Target: an extinction coefficient at 193 nm of 2.58 for MgP4 (P2_1/c), within 0.01. The share of P replaced by As is varied, and each run is calculated with SCAN+rVV10 in VASP. The calculations use structures relaxed with HSE06. Calculations are available only at 0, 12.5, 50, 75 and 100 %.

Starting at 12.5 %, the result is 2.70. Too high, and the direction is not yet known. A probe at 0 % gives 2.71. The last step went the wrong way, so 50 %, on the other side, is next. It gives 2.66. The last step went the right way but not far enough, so 75 % is next. It gives 2.58. The target of 2.58 is reached at 75 %, with 2.58, after four runs.

All runs described above, in the order performed:

```
share replaced (%)	extinction coefficient at 193 nm
12.5	2.70
0	2.71
50	2.66
75	2.58
```